**Which biaxial strain in the (11-20) plane brings BN (wurtzite) to the target strain normal to the plane?**

We want the biaxial strain in the (11-20) plane that brings the strain normal to the plane of BN (wurtzite) to -0.409 %, allowing 0.040 % either way. Calculations with PBEsol in VASP settle this. The settings we can compute are limited to -2, -1, +1 and +2 %.

The first run, at -2 %, gives 0.479 %.

So far the result is too high. We know that a crystal that is stretched in a plane usually gets thinner across it, and that points the search toward +1 %. The run with +1 % gave -0.203 %.

Following a straight line through the last two runs, the target falls at about +1.9 %. So the next run is at +2 %, the nearest available setting, giving -0.383 %.

With that, the result is within the tolerance and the search is done.